At which biaxial strain in the (0001) plane does ZrSiC2 (P6_3mc) attain an effective hole mass of 0.571 mₑ within 0.006 mₑ? I address this question with PBEsol in Quantum ESPRESSO. Calculations were feasible at -3, -2, -1 and 0 % and at no other setting.

At 0 %, the first calculation yields 0.682 mₑ.

I began at an extreme of the setting range and obtained a value above the target. That left settings on one side only, and I continued with −1 %, which yielded 0.632 mₑ.

A linear estimate from the last two points gives about −2.2 %. I therefore run at −2 %, the nearest available setting, and get 0.603 mₑ.

Following a straight line through the last two runs, the target should lie near −3.1 %. The nearest available setting, −3 %, gives 0.571 mₑ.

The result agrees with 0.571 mₑ within the tolerance, which concluded the search. In total I made four runs.

The following table collects these runs in the order I made them.

```
strain (%)	hole mass (mₑ)
0	0.682
-1	0.632
-2	0.603
-3	0.571
```